The task is to pick out, from 9 crystals of space group I-42m, one that has a volume per atom of 20.436 Å³ within 0.600 Å³. We calculate the volume per atom for a single candidate at a time with PET-OMAD-S+D3(BJ), run in UPET.

The table below gives the mean atomic mass of each candidate, a value we already know before the search begins.

| candidate | mean atomic mass (u) |
|---|---|
| InCd2AuSe4 | 106.56 |
| Zr2HfTiO8 | 44.73 |
| InCd2CuSe4 | 89.88 |
| Al2GaInN4 | 36.82 |
| CdCu2SnSe4 | 84.26 |
| Mg2AlAgS4 | 38.96 |
| Cu2HgSnSe4 | 95.28 |
| ZnCu2SiSe4 | 67.06 |
| InCd2AgSe4 | 95.42 |

We can let earlier results guide the search. Among crystals of space group I-42m, those with a higher mean atomic mass have mostly also shown a larger volume per atom.

We begin with Zr2HfTiO8, whose volume per atom comes out as 10.616 Å³.

That falls short of the target, so we move to a higher mean atomic mass and calculate CdCu2SnSe4 (84.26 u). The result is 23.163 Å³.

The result is too high. Following our rule, we turn to ZnCu2SiSe4, which has a lower mean atomic mass of 67.06 u, and obtain 20.050 Å³.

With this result we have found the crystal we were after, and no further calculations are needed. In total, the search for 20.436 Å³ took three runs.